# Screening of films with (10-10) faces by surface energy

A crystal with a surface energy of 1.743 J/m² (tolerance 0.100 J/m²) is sought among 15 films with (10-10) faces. Each candidate is calculated in turn, using PET-MAD-S 1.6 in UPET. The mean nearest-neighbour distance of each candidate, taken from earlier calculations, is listed below.

| candidate | crystal structure | film | mean nearest-neighbour distance (Å) |
|---|---|---|---|
| Hf3Sb2S3(10-10) | P-62m | 12.5 Å | 2.5423 |
| MgSe(10-10) | wurtzite | 14.6 Å | 2.5332 |
| TaW2(10-10) | P-3m1 | 7.9 Å | 2.5960 |
| Hf2TiC3(10-10) | P-3m1 | 11.1 Å | 2.1466 |
| VBe2(10-10) | P6_3/mmc | 7.5 Å | 2.2265 |
| YMg2(10-10) | P6_3/mmc | 10.4 Å | 3.1332 |
| CdSe(10-10) | wurtzite | 18.7 Å | 2.6211 |
| Cd3Hg3TeSe2S3(10-10) | P31m | 6.4 Å | 2.4958 |
| PdBi(10-10) | NiAs type | 3.7 Å | 2.7540 |
| Al3Cu2(10-10) | P-3m1 | 3.6 Å | 2.4638 |
| Zr2TiN3(10-10) | P-3m1 | 8.2 Å | 2.0997 |
| Nb2N3(10-10) | P-3m1 | 10.4 Å | 1.8189 |
| TaSiC2(10-10) | P6_3mc | 13.9 Å | 1.9279 |
| MgZnSe2(10-10) | P6_3mc | 7.2 Å | 2.4263 |
| K2HgAs(10-10) | P6_3/mmc | 4.5 Å | 2.9432 |

Earlier results for films with (10-10) faces show that those with a larger mean nearest-neighbour distance mostly have a lower surface energy. This trend, which holds for films with (10-10) faces, was used to guide the choice.

First run, K2HgAs(10-10): surface energy 0.183 J/m². To raise the value, Cd3Hg3TeSe2S3(10-10) is calculated (mean nearest-neighbour distance 2.4958 Å, smaller): 0.272 J/m². Since the result is too low, Zr2TiN3(10-10) follows, its mean nearest-neighbour distance being smaller at 2.0997 Å. It gives 2.699 J/m². From a straight line through the latest two points, a mean nearest-neighbour distance of about 2.2557 Å is expected. VBe2(10-10) (2.2265 Å) is calculated next: 2.982 J/m². VBe2(10-10) does not follow the rule of thumb: its result moved away from the target. Factors besides the mean nearest-neighbour distance matter. Search continued. To bring the value down, Al3Cu2(10-10) is calculated (mean nearest-neighbour distance 2.4638 Å, larger): 1.715 J/m². The crystal sought is therefore this one. No further candidates were examined.